We search for the biaxial strain in the (110) plane at which the mean nearest-neighbour distance of HgTe (zinc blende) equals 2.7896 Å within 0.0020 Å, using PBEsol in ABINIT 10.8.3. Runs can only be done at -3, -2, -1 and 0 %. Nothing in between is available.

We start at 0 % and obtain 2.8206 Å. The value so far is too high. Since stretching a crystal usually moves its atoms apart, the next run moves to -1 %, which gives 2.8089 Å.

Joining the last two results by a straight line gives about -2.6 % for the target. At -3 %, the nearest setting, the result is 2.7883 Å. That is close enough to the target of 2.7896 Å, so the search stops here after three runs.

The following table summarizes every run so far, in chronological order.

```
strain (%)	mean nearest-neighbour distance (Å)
0	2.8206
-1	2.8089
-3	2.7883
```